# A search of mercury-doped crystals that contain phosphorus for a given change in volume per atom

Problem: find one of 10 mercury-doped crystals that contain phosphorus with a change in volume per atom of -0.5 %, allowing 0.1 %. Calculations use PET-OMAD-S in UPET, one candidate at a time.

For each candidate, the distance to the site's neighbours from earlier calculations is:

| candidate | crystal structure | defect | mean distance to neighbours (Å) |
|---|---|---|---|
| AlIn5As3P3 | P3m1 | Hg-doped, cell of 36 atoms | 2.5331 |
| Al5B2P7 | Imm2 | Hg-doped, cell of 28 atoms | 2.4777 |
| GaInSbP | P3m1 | Hg-doped, cell of 36 atoms | 2.6763 |
| In3Sb2P | P3m1 | Hg-doped, cell of 24 atoms | 2.7451 |
| Al2GaInAs3P | Amm2 | Hg-doped, cell of 32 atoms | 2.5750 |
| GaInAsP | Cm | Hg-doped, cell of 36 atoms | 2.5237 |
| InP | zinc blende | Hg-doped, cell of 32 atoms | 2.5260 |
| AlP | zinc blende | Hg-doped, cell of 32 atoms | 2.5012 |
| GaAlP2 | P-4m2 | Hg-doped, cell of 32 atoms | 2.4969 |
| AlInP2 | P3m1 | Hg-doped, cell of 36 atoms | 2.5314 |

In earlier results for mercury-doped crystals that contain phosphorus, crystals with a larger distance to the site's neighbours mostly have a smaller change in volume per atom. This rule, which applies to mercury-doped crystals that contain phosphorus, directs the search. The first candidate is Hg-doped GaInAsP. Its change in volume per atom comes out as -0.2 %. The result exceeds the target. We therefore choose Hg-doped Al2GaInAs3P, whose distance to the site's neighbours is larger (2.5750 Å), and obtain 1.1 %. Hg-doped Al2GaInAs3P does not follow the expected trend, and its result lies further from the target. Factors other than the distance to the site's neighbours play a part. We continue. Since the result is above the target, I picked a crystal with a larger distance to the site's neighbours, Hg-doped In3Sb2P with 2.7451 Å, and got -0.5 %. This is the required crystal. The search took three runs.